# Selection of a crystal with a given effective hole mass from crystals that contain zirconium

The question is which of 11 crystals that contain zirconium has an effective hole mass equal to 0.79 mₑ to within 0.09 mₑ. Candidates are calculated one after another with r2SCAN, using the unnamed plane-wave code.

For each candidate, the minimum direct gap from earlier calculations is as follows.

| candidate | structure | minimum direct gap (eV) |
|---|---|---|
| ZrHf2SnS8 | I-42m | 1.59 |
| ZrSiN2O | P2_1 | 3.71 |
| BaSc2ZrO6 | P4/mmm | 1.70 |
| ZrGeO4 | Cmmm | 1.99 |
| Zr2HfTiSe8 | P-4m2 | 0.33 |
| Zr2Pb3O7 | I4/mmm | 2.47 |
| ZrCdO3 | R3c | 3.21 |
| Zr3HfS8 | I-42m | 1.48 |
| ZrTiSe4 | Pmmn | 0.50 |
| ZrSi3O8 | P2/m | 1.75 |
| Zr4PdPt3Ge4 | P-43m | 1.08 |

Earlier results for crystals that contain zirconium show that those with a larger minimum direct gap mostly have a larger effective hole mass. This guides the choice of candidates. Candidate 1: Zr3HfS8. Calculated effective hole mass: 0.53 mₑ. Since the value falls short of the target, the search moves to a larger minimum direct gap. ZrSi3O8, at 1.75 eV, gives 1.72 mₑ. Joining the last two results by a straight line gives a minimum direct gap of about 1.54 eV for the target. The closest candidate left is ZrHf2SnS8, at 1.59 eV, which yields 0.66 mₑ. The value is too low. BaSc2ZrO6, with its larger minimum direct gap of 1.70 eV, is calculated next and yields 1.01 mₑ. Search terminated without result. From the results so far and the search rule, the sought crystal should have a minimum direct gap between 1.59 eV and 1.70 eV. None of the untried candidates falls in this interval. Closest value obtained: 0.66 mₑ, for ZrHf2SnS8.